# Finding the strain along [010] under uniaxial stress at which HfTi2WO8 (Cm) has a given density

Exercise: at which strain along [010] under uniaxial stress does the density of HfTi2WO8 (Cm) reach 6.56 g/cm³, within 0.01 g/cm³? We answer this with calculations using LDA in the unnamed code. Calculations are available only at 0, +1.5, +3 and +4.5 %.

At +3 %, the first calculation gives 6.47 g/cm³. The value so far is too low. We know that stretching a crystal usually lowers its density. So the next setting is +1.5 %, on the side this points to. It gives 6.52 g/cm³. The last two runs define a straight line. On it, the target lies at roughly +0.3 %. The closest setting we can use is 0 %, which gives 6.56 g/cm³. The target of 6.56 g/cm³ is reached within the tolerance. The search ends after three runs.